The biaxial strain in the (100) plane that gives Ca2GeO4 (I4/mmm) a chosen density

The target is a density of 4.342 g/cm³ for Ca2GeO4 (I4/mmm), within 0.009 g/cm³. The setting to vary is biaxial strain in the (100) plane. Each run uses PBEsol in VASP 6.6.1. The settings at which a calculation may be performed are restricted to -0.75, 0, +0.75 and +1.5 %.

Start at 0 %. The result is 4.415 g/cm³. So far the result was too high. It is known that stretching a crystal usually lowers its density. That pointed to +0.75 % as the next setting. The run gave 4.370 g/cm³. A linear estimate puts the target near +1.22 %. The nearest setting available is +1.5 %. There the result is 4.325 g/cm³. No setting meets the target of 4.342 g/cm³. The target lies between the results for +0.75 % and +1.5 %. These two settings are neighbours. Neither result is within the tolerance. The closest is +1.5 %, at 4.325 g/cm³. A straight line between the two results reaches 4.342 g/cm³ at about +1.22 %.